Which of the 11 crystals of three elements has an effective hole mass of 0.884 mₑ, to within 0.070 mₑ? The effective hole mass is calculated for one candidate at a time with r2SCAN in VASP 6.6.1. The crystal structures were relaxed beforehand with PBE.

Earlier calculations give the following values of minimum direct gap for the candidates.

```
candidate  structure  minimum direct gap (eV)
Al3Sb2As        P3m1                      0.7
TiSiO4       P-42_1m                      2.0
AlIn3P4        P-43m                      1.5
MgZn4S5          R3m                      2.7
Li4AgCl5        R-3m                      3.9
Al5As4P          R3m                      2.4
Li4BrCl3        Cmmm                      6.3
Si4GeC5        I-4m2                      1.9
PbAs2S4         Pnma                      1.1
AlB5N6          P31m                      5.7
Mg4ZnSe5        C2/m                      1.8
```

In earlier results for crystals of three elements, crystals whose minimum direct gap is larger mostly have an effective hole mass that is larger as well. This trend steers the search.

The calculation for Al3Sb2As, the first candidate, yields an effective hole mass of 0.206 mₑ.

As the value falls short of the target, a crystal with a larger minimum direct gap is chosen next. This is TiSiO4, at 2.0 eV, and the result is 1.888 mₑ.

Drawing a straight line through the two most recent results points to a minimum direct gap near 1.2 eV. We therefore try PbAs2S4 (1.1 eV) and obtain 0.867 mₑ.

With this result inside the tolerance, the crystal sought has been found.